The question was which of 9 crystals of the Cu3Au type has a volume per atom of 29.3 Å³, within 0.6 Å³. The volume per atom was calculated with revTPSS in VASP 6.6.1, for one candidate at a time.

The candidates are listed below together with their mean atomic mass, known from before.

| candidate | mean atomic mass (u) |
|---|---|
| Fe3Sn | 71.6 |
| GaPt3 | 163.7 |
| Fe3Ge | 60.0 |
| MnCu3 | 61.4 |
| Fe3Si | 48.9 |
| Ni3Si | 51.0 |
| CaPb3 | 165.4 |
| GaFe3 | 59.3 |
| LaSn3 | 123.8 |

For crystals of the Cu3Au type, a higher mean atomic mass has been found in earlier results to go mostly with a larger volume per atom. The choice was guided by this.

The first calculation was done for Fe3Ge and gave a volume per atom of 11.5 Å³.

To bring the result up, CaPb3 was taken next, as its mean atomic mass of 165.4 u is higher. It gave 29.2 Å³.

After two runs, CaPb3 was found to meet the target, with 29.2 Å³.